For 13 crystals that contain germanium, rev-vdW-DF2 calculations in Quantum ESPRESSO determine the mean nearest-neighbour distance one crystal at a time until one matches 1.6760 Å within 0.0400 Å. Each candidate comes with a known mean atomic mass, listed below.

| candidate | structure | mean atomic mass (u) |
|---|---|---|
| Si4Ge3Pb2C3 | P3m1 | 65 |
| GeTe | zinc blende | 100 |
| GeSn3O4 | Cm | 62 |
| Ge5Se7S3 | P3m1 | 67 |
| GeBi2S4 | R-3m | 88 |
| Sc2GeSb2Se7 | P-3m1 | 80 |
| MgGe2SnTe5 | P3m1 | 103 |
| Si3GeC4 | Pmm2 | 26 |
| Ge2Sn3Se5S5 | P3m1 | 70 |
| Ga2GeBi2Te7 | P3m1 | 127 |
| GeH2 | P4_32_12 | 25 |
| GeSnSe2 | Pmc2_1 | 87 |
| GeTe | P3m1 | 100 |

Earlier results for crystals that contain germanium show that those with a higher mean atomic mass mostly have a larger mean nearest-neighbour distance. This guides the choice among the candidates. GeSn3O4 comes first and gives a mean nearest-neighbour distance of 2.1118 Å. To bring the value down, the next candidate is Si3GeC4, with a lower mean atomic mass of 26 u. It gives 1.8811 Å. That is too high, so the next candidate has a lower mean atomic mass: GeH2, at 25 u. It gives 1.6682 Å. This crystal meets the target, and the search ends.